Which crystal, of 8 films that contain arsenic, reaches an ionisation energy of 5.288 eV, within 0.020 eV? Candidates are calculated singly with PBE in VASP 6.6.1. Each candidate's mean nearest-neighbour distance is already known from earlier calculations, as listed below.

| candidate | crystal structure | film | mean nearest-neighbour distance (Å) |
|---|---|---|---|
| GaInAsN(11-20) | P3m1 | 3.8 Å | 2.051 |
| Al3In2SbAs4(11-20) | R3m | 4.3 Å | 2.494 |
| Cd2AsCl(11-20) | P3m1 | 9.0 Å | 2.592 |
| Al3AsP2(100) | Pmn2_1 | 5.9 Å | 2.373 |
| Al2In3Sb3As2(11-20) | R3m | 4.4 Å | 2.623 |
| NiAs2O6(11-20) | P-31m | 9.7 Å | 1.832 |
| Al3Ga3Sb3As2P(10-10) | P31m | 18.8 Å | 2.496 |
| Al5AsP4(11-20) | R3m | 7.8 Å | 2.358 |

For films that contain arsenic, earlier results link a larger mean nearest-neighbour distance to a lower ionisation energy in most cases, which helps pick the next candidate. Cd2AsCl(11-20) comes first. Its ionisation energy is 5.146 eV. The last result is too low. A smaller mean nearest-neighbour distance points to Al3Ga3Sb3As2P(10-10) (2.496 Å), which gives 4.515 eV. Al3Ga3Sb3As2P(10-10) breaks the rule of thumb by moving away from the target. The mean nearest-neighbour distance is not the only factor. The search continues from here. Since the value is too low, GaInAsN(11-20) is tried next for its smaller mean nearest-neighbour distance of 2.051 Å. It gives 5.294 eV. That matches 5.288 eV within the tolerance. The search stops after three runs.